**Screening sheets that contain antimony by ionisation energy**

This section describes a search over 9 sheets that contain antimony. The target is an ionisation energy of 7.54 eV, with a tolerance of 0.05 eV, and each ionisation energy is computed with PBE0@PBE in GPAW 26.7.0, one candidate at a time. We took the structures as relaxed with r2SCAN+D3(BJ) and did not relax them again.

The candidates and their band gap, as known from earlier calculations, are these:

| candidate | form | band gap (eV) |
|---|---|---|
| BiSb3Te6 | single layer | 1.765 |
| SbBr3 | 3 layers | 4.202 |
| Bi2Sb4Te3Se6 | single layer | 1.782 |
| BiSb3Te3Se3 | 2 layers | 1.181 |
| Sb4Se3S3 | 2 layers | 2.141 |
| Bi5SbTe9 | single layer | 1.831 |
| Bi2Sb2Te5S | 2 layers | 1.324 |
| SbAsI6 | single layer | 3.374 |
| Bi3SbTe6 | single layer | 1.914 |

In sheets that contain antimony, as earlier results show, the ionisation energy is mostly higher when the band gap is larger. This served as our guide in the search.

For Sb4Se3S3, the first candidate, the calculated ionisation energy is 5.93 eV. Too low, so we move to a larger band gap. The candidate SbBr3 has 4.202 eV and gives 7.57 eV. This crystal is the one the search was after. Finding it took two runs in total.